# Selecting from crystals that contain lead by longitudinal speed of sound

Among 8 crystals that contain lead, a crystal with a longitudinal speed of sound of 3.778 km/s, within 0.050 km/s, is sought. The candidates are calculated individually with r2SCAN in VASP.

Values of the mean nearest-neighbour distance, known from earlier calculations, are listed for all candidates below.

| candidate | structure | mean nearest-neighbour distance (Å) |
|---|---|---|
| PbF2 | fluorite | 2.563 |
| HgPb2TeS2 | P3m1 | 2.748 |
| HfPbO3 | cubic perovskite | 2.225 |
| SiGe2Pb | P-4m2 | 2.514 |
| Sn3PbSe4 | Pm-3m | 3.029 |
| Pb4Te2SeS | Pmmm | 3.145 |
| MgSnPbS3 | P3m1 | 2.792 |
| Ga2CdPbAs4 | I-42m | 2.532 |

In earlier results for crystals that contain lead, the mean nearest-neighbour distance and the longitudinal speed of sound mostly move in opposite directions, so that a larger mean nearest-neighbour distance tends to accompany a lower longitudinal speed of sound. This informs the choice of candidate.

Calculation begins with SiGe2Pb, which gives 4.168 km/s.

The last value being too high, PbF2 follows, with a larger mean nearest-neighbour distance of 2.563 Å. It returns 3.767 km/s.

This candidate satisfies the target within the tolerance, which completes the search after two runs.